Target: an effective hole mass of 0.453 mₑ, within 0.020 mₑ. Candidates: 15 crystals that contain sulfur. Method: PBE in FLEUR, one candidate per run. All calculations start from structures relaxed earlier with PBEsol. Previous calculations provide the following minimum direct gap for the candidates.

```
candidate   structure  minimum direct gap (eV)
CdPb3Se3S         R3m                    0.432
ZnS          wurtzite                    2.293
CdHgS2          P-4m2                    0.303
CdZnS2          P-4m2                    1.516
CaS         rock salt                    3.120
Zr2SN2       P6_3/mmc                    1.643
ZnHgS2           P3m1                    0.494
Na2SnAs2S6        P-3                    1.562
Mg2SnS3          Immm                    1.113
Hg2PbSeS2       I-4m2                    0.536
KLuS2            R-3m                    3.085
Zn3SeS2          P3m1                    1.621
SrLi2SnS4       I-42m                    2.504
CaSnS2           R-3m                    1.220
ZnHgS2          P-4m2                    0.587
```

For crystals that contain sulfur, earlier results link a larger minimum direct gap to a larger effective hole mass in most cases. Candidates are chosen with this in mind. The calculation for SrLi2SnS4 comes first and yields 0.800 mₑ. Above target, so the next candidate is CaSnS2, with a smaller minimum direct gap of 1.220 eV. It gives 0.299 mₑ. A straight line through the last two results puts the target at a minimum direct gap of about 1.615 eV. Of the remaining candidates, Zn3SeS2 comes nearest (1.621 eV) and gives 0.332 mₑ. The value is too low. The candidate ZnS has a larger minimum direct gap, 2.293 eV, and its result is 0.447 mₑ. This matches 0.453 mₑ within the tolerance. The search ends here.